The question addressed was at which biaxial strain in the (0001) plane the effective hole mass of GaInO3 (R-3) attains 2.258 mₑ, within 0.050 mₑ. It was answered by PBEsol calculations performed with ABINIT. The accessible settings are restricted to -2.4, -1.2, 0 and +2.4 %, and no runs are possible at any other value.

Initially, 0 % was used, and 1.715 mₑ was obtained. With the value below the target and only one run available, a second point was required. At +2.4 %, 2.262 mₑ was obtained.

The tolerance is met, and the search is concluded with two runs in total. By interpolation between the runs, exactly 2.258 mₑ would be reached at about +2.38 %.